Screening crystals that contain molybdenum for a given formation energy

Which of 11 crystals that contain molybdenum has a formation energy of −0.6285 eV/atom, within 0.0200 eV/atom? We answer this by calculating the formation energy of one candidate after another with r2SCAN+D3(BJ) in VASP. For each candidate, the mean nearest-neighbour distance from earlier calculations is given below.

```
candidate,mean nearest-neighbour distance (Å)
Mo2SeS3 (P3m1),2.423
Mo2TeS3 (Cm),2.446
MoSeS (P3m1),2.445
W2Mo2TeSe4S3 (Pm),2.468
Mo4Te5Se3 (Pm),2.652
Mo4TeSe7 (Cm),2.542
Mo4TeSe4S3 (P3m1),2.494
W3MoTe2Se5S (Pm),2.528
TiMoSe4 (P-6m2),2.542
Mo2TeSe3 (P-6m2),2.562
ReMo3S8 (Imm2),2.390
```

Earlier results for crystals that contain molybdenum show that those with a larger mean nearest-neighbour distance mostly have a higher formation energy. This guides the choice of candidates.

The first candidate is Mo2TeS3, with a calculated formation energy of −0.8528 eV/atom. Since the result falls short of the target, the next candidate has a larger mean nearest-neighbour distance. This is Mo4TeSe7 (2.542 Å), which gives −0.6881 eV/atom. From the last two results, a linear estimate suggests a mean nearest-neighbour distance of about 2.577 Å. Among the remaining crystals, Mo2TeSe3 (2.562 Å) is closest, and its value is −0.6182 eV/atom. With a result matching −0.6285 eV/atom, this crystal is the one sought, identified after three runs.